The search concerns GeBiSb3S7 (P3m1): which pressure gives a minimum direct gap of 0.34 eV, within 0.01 eV? It is carried out with rVV10 in VASP. The available settings are limited to 0, 0.5, 1 and 2 GPa.

First, 2 GPa is tried, giving 0.26 eV. An extreme setting was used first and produced a result below the target. Only one side of the range is left to search. 1 GPa gave 0.34 eV. The target of 0.34 eV is met within the tolerance. The search is complete after two runs.